Search among sheets that contain chlorine for a target net spin moment per atom

Which of 8 sheets that contain chlorine has a net spin moment per atom of 0.17 μB, within 0.03 μB, is determined with PBEsol in GPAW 26.7.0, the net spin moment per atom being calculated for one candidate at a time. Earlier calculations give the following values of the mean nearest-neighbour distance for the candidates.

| candidate | mean nearest-neighbour distance (Å) |
|---|---|
| NiCl2O8 | 1.5103 |
| Fe2PCl | 2.3123 |
| Fe2BiCl | 2.4919 |
| Fe2SbCl | 2.4629 |
| CdNi2Cl6 | 2.3883 |
| VFeCl6 | 2.3362 |
| Fe2AsCl | 2.4135 |
| Cr2Cl3F3 | 2.0873 |

It is known from earlier results for sheets that contain chlorine that the net spin moment per atom is mostly larger when the mean nearest-neighbour distance is larger. The search is directed accordingly. As the first candidate, VFeCl6 is calculated, and its net spin moment per atom comes out as 0.38 μB. Too high a value is obtained, so the search moves to a smaller mean nearest-neighbour distance. For Cr2Cl3F3, with 2.0873 Å, the result is 0.75 μB. The result for Cr2Cl3F3 moved away from the target, against the rule of thumb, so the mean nearest-neighbour distance is not all that counts. The search is continued. As the value is too high, NiCl2O8 is calculated next, its mean nearest-neighbour distance being smaller at 1.5103 Å. The result is 0.18 μB. With this result, the search is concluded. This crystal meets the target.